We're looking among 11 gallium-doped crystals for one with a substitution energy of 2.2 eV, give or take 0.1 eV. Each candidate is calculated with PBE in VASP 6.6.1, one after the other.

Each candidate's distance to the site's neighbours is already known from earlier calculations, and the table shows them.

| candidate | crystal structure | defect | mean distance to neighbours (Å) |
|---|---|---|---|
| Mg4SiSnO8 | F-43m | Ga-doped, cell of 28 atoms | 2.1174 |
| Li2VAlO4 | P2/m | Ga-doped, cell of 32 atoms | 2.0243 |
| Zn2GeSnO6 | R3 | Ga-doped, cell of 40 atoms | 2.0196 |
| BeCo | CsCl type | Ga-doped, cell of 32 atoms | 2.3441 |
| WSi2 | I4/mmm | Ga-doped, cell of 27 atoms | 2.6614 |
| Al5CoAg2 | P-3m1 | Ga-doped, cell of 32 atoms | 2.8822 |
| WGe2 | I4/mmm | Ga-doped, cell of 27 atoms | 2.7493 |
| Sc2Al2InN5 | R-3m | Ga-doped, cell of 40 atoms | 2.1583 |
| Sn2Se3S | – | Ga-doped, sheet, cell of 36 atoms | 2.6444 |
| ZrHfGe2O8 | I-4 | Ga-doped, cell of 24 atoms | 1.8811 |
| Si5Ge3C2 | R3m | Ga-doped, cell of 30 atoms | 2.3618 |

Earlier results for gallium-doped crystals show that those with a larger distance to the site's neighbours mostly have a lower substitution energy. That gives us a way to choose the next candidate. The first candidate is Ga-doped WGe2, which gives -0.2 eV. The result is below the target, so we pick a crystal with a smaller distance to the site's neighbours, namely Ga-doped Mg4SiSnO8 at 2.1174 Å, and get 3.7 eV. Using a straight line through the two latest results, we'd want a distance to the site's neighbours of about 2.3604 Å. Among those left, Ga-doped Si5Ge3C2 is nearest at 2.3618 Å, and its result is 0.1 eV. A straight line through the last two results puts the target at a distance to the site's neighbours of about 2.2192 Å. Of the crystals left, Ga-doped Sc2Al2InN5 comes nearest with 2.1583 Å, and it gives 2.2 eV. This is close enough to the target of 2.2 eV, so the search can stop with this crystal.